## Determination of the biaxial strain in the (0001) plane that yields a prescribed in-plane stress in Y2Sc3In2N7 (R3m)

The biaxial strain in the (0001) plane at which the in-plane stress of Y2Sc3In2N7 (R3m) reaches 2.15 GPa, within 0.40 GPa, is sought here by calculations with PET-OMat-S+D3(BJ) in UPET. The settings considered here are restricted to -1, -0.5, +0.5 and +1 %.

The first run, at +1 %, yields 3.96 GPa. It is known that more stretching needs more tensile stress. With the current value too high, the calculation was therefore repeated at +0.5 %, which yielded 2.00 GPa. The result is therefore sufficiently close to the target of 2.15 GPa, and no further runs were needed.